The task is to find the biaxial strain in the (0001) plane at which VMoS4 (P-6m2) has a maximum atomic spin moment of 0.67 μB, to within 0.01 μB. The maximum atomic spin moment is calculated with PBE+D3(BJ) in VASP. Runs are possible at -3.6, -2.4, -1.2 and 0 % and at no other setting.

We start at -2.4 %. The result is 0.55 μB.

The value is below the target. With only one run, the direction is not yet known, so we try -1.2 % as well and obtain 0.64 μB.

Since the last step helped but fell short, the next run goes further, to 0 %, and gives 0.69 μB.

No setting meets the target. The target of 0.67 μB falls between the results for -1.2 % and 0 %, two neighbouring settings, yet both miss it by more than the tolerance. The nearest result comes from 0 %, at 0.69 μB, and a straight line between the two gives roughly -0.5 %.